Using r2SCAN in the unnamed code, I searched for the share of Cl replaced by I at which KCl (rock salt) has a longitudinal speed of sound of 3.9 km/s, to within 0.1 km/s. The available runs cover 0, 25, 50, 75 and 100 % and nothing in between.

The run at 100 % comes out at 2.6 km/s. My first run used a setting at one end of the available range, and the value came out too low. That left only the settings on one side. I ran 50 % next, and it gave 3.1 km/s.

Right direction, but not far enough. At 25 % the result is 3.5 km/s. I go further in the same direction, to 0 %, and obtain 4.1 km/s. This search has no successful setting. Between the neighbouring settings 0 % and 25 % the result passes the target of 3.9 km/s, but neither run lands within the tolerance. I record 0 %, at 4.1 km/s, as the closest. A straight line between the two results crosses the target at about 8 %.